BaSr2Sn3O9 (P4/mmm): finding the strain along [110] under uniaxial stress that gives a chosen band gap

We seek the strain along [110] under uniaxial stress at which the band gap of BaSr2Sn3O9 (P4/mmm) comes to 2.498 eV, within 0.010 eV. Each run is a calculation with mBJ in VASP. The calculations start from structures relaxed with another method, r2SCAN. Only the settings 0, +0.8, +1.6 and +2.4 % can be computed.

The first run, at 0 %, gives 2.561 eV. The opening run sat at one end of the range of settings. Its value is too high. This leaves only the settings on one side. The search continues with +0.8 %, which yields 2.504 eV. This meets the target of 2.498 eV within the tolerance. The search stops after two runs.